We ask what pressure brings the minimum direct gap of Ge (diamond) to 1.000 eV, allowing a deviation of 0.030 eV. The answer is sought through calculations with MS2 in GPAW. It should be kept in mind that the available settings are restricted to 0, 1.5, 3, 4.5 and 6 GPa, and no calculation can be performed between or beyond them.

At 1.5 GPa, the starting point, the result is 0.660 eV. Being too low, this calls for a change of setting, but its direction cannot be told from one run. A second run at 4.5 GPa gives 0.983 eV. With this value inside the tolerance, the search comes to an end.